## Films with (11-20) faces screened for ionisation energy

The search looks among 13 films with (11-20) faces for one with an ionisation energy of 4.668 eV ± 0.070 eV. Candidates are calculated one by one with HSEsol in VASP 6.6.1. The geometries come from a prior relaxation with PBEsol. Earlier calculations already provide the band gap for each candidate. These values are:

| candidate | crystal structure | film | band gap (eV) |
|---|---|---|---|
| Sc2InCu3O6(11-20) | – | 10 Å, In at the surface | 2.0 |
| AlIn2P2N(11-20) | P3m1 | 7.7 Å | 1.6 |
| Al2PN(11-20) | P3m1 | 6.9 Å | 2.4 |
| MgZnTe2(11-20) | R3m | 6.6 Å | 2.5 |
| BiSb(11-20) | R3m | 8.9 Å | 0.3 |
| GeTe(11-20) | R3m | 22.9 Å | 0.7 |
| Cd3Hg2Ge5N10(11-20) | – | 8 Å, Hg at the surface | 0.9 |
| Al5As2P3(11-20) | R3m | 3.9 Å | 2.8 |
| AlBSbAs(11-20) | R3m | 3.8 Å | 1.9 |
| AlInSbAs(11-20) | R3m | 8.7 Å | 1.5 |
| AlIn2Sb2As(11-20) | P3m1 | 4.4 Å | 2.0 |
| MgHgTeSe(11-20) | P3m1 | 4.4 Å | 2.9 |
| Mg3P2(11-20) | P-3m1 | 12.4 Å | 1.6 |

For films with (11-20) faces, earlier results indicate that the ionisation energy is mostly higher where the band gap is larger. The choice of candidates follows this trend. The first candidate is GeTe(11-20), with an ionisation energy of 4.897 eV. That is too high, so a crystal with a smaller band gap comes next: BiSb(11-20), with a band gap of 0.3 eV. It gives 4.602 eV. This value matches the target of 4.668 eV within the tolerance, so the search ends with this crystal.